Among 11 crystals that contain silver, one with a shear modulus of 73.9 GPa is sought. The tolerance is 1.0 GPa. Candidates are calculated one after the other with PET-OMat-S in UPET 0.3.1.

The table below shows the formation energy for each candidate. These values come from earlier calculations.

\begin{tabular}{lrr}
\hline
candidate & structure & formation energy (eV/atom) \\
\hline
Tl2CuAgSn4P8 & C2 & 0.014 \\
Ti2Al2Cu3Ag & Pm & -0.147 \\
CaLi2Ag3 & P-3m1 & -0.239 \\
ScAg & CsCl type & -0.285 \\
SrGaAg2 & R-3m & -0.276 \\
Cu2Ag3PdSn2 & Pm & -0.061 \\
InAgAu4Sn6 & P3m1 & -0.108 \\
Cu7Ag2Pd3 & P-4m2 & -0.059 \\
CuAgHgGeS4 & Ama2 & -0.169 \\
NiAgIr2 & P3m1 & 0.225 \\
Co3NiCu8Ag4 & P3m1 & 0.209 \\
\hline
\end{tabular}

Among crystals that contain silver, a higher formation energy mostly goes with a higher shear modulus. Earlier results show this. The choice of candidate follows from it.

1. A first calculation for Ti2Al2Cu3Ag gives 40.7 GPa.
2. Too low. The next pick is Co3NiCu8Ag4, whose formation energy is higher, at 0.209 eV/atom. The result is 46.1 GPa.
3. That is too low. The next candidate has a higher formation energy. It is NiAgIr2, with a formation energy of 0.225 eV/atom. It gives 74.4 GPa.

That is the crystal looked for. No further candidates are needed.